## A search of crystals of space group P3m1 that contain selenium for a given band gap

We look for a band gap of 2.623 eV, within 0.100 eV, among 15 crystals of space group P3m1 that contain selenium. Each candidate gets its own HSE06 calculation in VASP. The crystal structures were relaxed beforehand with PBEsol. The following table gives the mean atomic mass, known in advance, for all candidates:

```
candidate     mean atomic mass (u)
Mg2Cd4Se3S3                  69.28
NaAsTeSe                     76.12
BeCd3TeSe3                   88.84
Be3Cd3Se5S                   65.93
Cd4Pb2Se3S3                  99.76
Zn2Hg2Te2SeS                112.27
ZrHfSnSe6                    95.81
ZnCdSeS                      72.21
CdPb2SeS2                   111.65
Cd4Hg2Se3S3                  98.66
ZrHfSiSe6                    85.74
MgCd5Se3S3                   76.62
Mg3TeSe2                     59.74
ZrHfGeSe6                    90.69
ZnBe3Se2S2                   39.31
```

Earlier results for crystals of space group P3m1 that contain selenium show that a higher mean atomic mass mostly goes with a smaller band gap. This guides the choice among these candidates. For the first candidate, ZnCdSeS, the band gap is 1.735 eV. The result is below the target, so we pick a crystal with a lower mean atomic mass. This is Mg3TeSe2, with 59.74 u. It yields 2.559 eV. This is within the tolerance. The search is complete.